Finding the biaxial strain in the (001) plane at which Si3GeO8 (C2/m) has the band gap we want

The goal is a band gap of 3.300 eV for Si3GeO8 (C2/m), within 0.020 eV. We look for the biaxial strain in the (001) plane that gives it. The runs use PBE in CP2K. The geometries were fixed in advance. They had been relaxed with PBEsol. The catch is that runs exist for 0, +0.8, +1.6 and +2.4 % and for nothing in between.

We start at 0 %. The result is 3.587 eV. With the extreme setting yielding an excessive value in the first run, the remaining candidates all lie on a single side. The subsequent calculation at +1.6 % returns 3.313 eV. This is close enough to 3.300 eV. We are done, after two runs.